Question: at what thickness of a hydrogen-capped film with (111) faces does the ionisation energy of C (diamond) reach 3.495 eV, within 0.020 eV? I answered this with r2SCAN calculations in GPAW 26.7.0. Structures were not relaxed at this level but taken from a PBE relaxation. There are no runs outside 6.2, 10.3, 14.4 and 18.6 Å, so intermediate settings cannot be checked.

The initial calculation at 6.2 Å gives 3.906 eV. Result of the first run is too high, and it was taken at the outermost setting. The search therefore continues on the only side left, with 10.3 Å, giving 3.648 eV. That step went the right way but not far enough, so next is 14.4 Å: 3.540 eV. The change was in the right direction but too small. A run at 18.6 Å gives 3.484 eV. That is close enough to 3.495 eV to be within the tolerance, so no further runs are needed.